PBEsol calculations in GPAW locate the strain along [001] under uniaxial stress that gives Sn (diamond) a uniaxial stress of -0.630 GPa, within 0.060 GPa. The available runs cover -1.6, -0.8, +0.8 and +1.6 % and no settings in between.

A first calculation at +1.6 % returns 0.641 GPa. The current result is too high, and more stretching needs more tensile stress. The search therefore tries -0.8 % next and obtains -0.322 GPa. A linear estimate from the last two results points to roughly -1.57 %, so the next run goes to -1.6 %, the closest available setting, and returns -0.637 GPa. The result lies within the tolerance, which ends the search after three runs.